Question: which of the 9 films that contain chlorine has an ionisation energy of 6.6 eV, within 0.1 eV? The ionisation energy is calculated with PBE+D3(BJ) in GPAW, one candidate at a time. The crystal structures were relaxed beforehand with PBEsol. The table lists the band gap of each candidate as obtained in earlier calculations.

| candidate | crystal structure | film | band gap (eV) |
|---|---|---|---|
| Mg3H2Cl4(100) | – | 7 Å, Cl at the surface | 4.5 |
| Sb2PClO(100) | P4/nmm | 7.8 Å | 0.5 |
| Ca2BrCl3(11-20) | P-6m2 | 4.7 Å | 4.7 |
| Mg3H2I2Cl2(100) | – | 7 Å, I at the surface | 2.5 |
| Cu2BrCl(010) | Pmc2_1 | 19.8 Å | 0.9 |
| Mg3H2Br2Cl2(100) | – | 7 Å, Br at the surface | 4.1 |
| K2BrCl(11-20) | R-3m | 6.8 Å | 3.9 |
| RbKCl2(11-20) | R-3m | 4.5 Å | 4.6 |
| Cd2AsCl(11-20) | R3m | 4.4 Å | 1.9 |

In earlier results for films that contain chlorine, the ionisation energy is mostly higher where the band gap is larger. This is used to select among the candidates.

Run 1, Cu2BrCl(010): 5.0 eV. Too low. Next candidate, larger in band gap: K2BrCl(11-20) (3.9 eV), with 5.5 eV. Below the target, so the choice moves to a larger band gap. Ca2BrCl3(11-20) (4.7 eV) gives 6.5 eV. This crystal is the one sought, and the search ends.